At which pressure does the mean nearest-neighbour distance of TiAl2Bi3O9 (P4/mmm) come to 2.0162 Å within 0.0020 Å? This was determined from a series of LDA calculations performed with SIESTA. Runs are available at 0, 4, 8 and 12 GPa and at no other settings.

At 0 GPa, the calculated value is 2.0290 Å.

Because pressure usually brings the atoms closer together, a result that is too high points towards 4 GPa. The calculation at that setting gives 2.0172 Å. As this falls within the tolerance, the search stops, having taken two runs in total.